## Finding the biaxial strain in the (0001) plane at which Li2TaNbO6 (R3) reaches a target volume per atom

Calculations with PBE in Quantum ESPRESSO were used to determine the biaxial strain in the (0001) plane at which Li2TaNbO6 (R3) attains a volume per atom of 11.207 Å³, within 0.040 Å³. Within this study, runs can be made at -2.4, -1.2, 0, +1.2 and +2.4 % and at no other setting.

At 0 %, the initial calculation yields 10.822 Å³. At this stage the result was too low. It is known that stretching a crystal usually gives it more volume, so +1.2 % was chosen next, giving 11.018 Å³. A straight line through the last two runs reaches the target at about +2.4 %. The nearest available setting, +2.4 %, gives 11.215 Å³. Since this result is within the tolerance, no further runs were needed. In total, the search took three runs.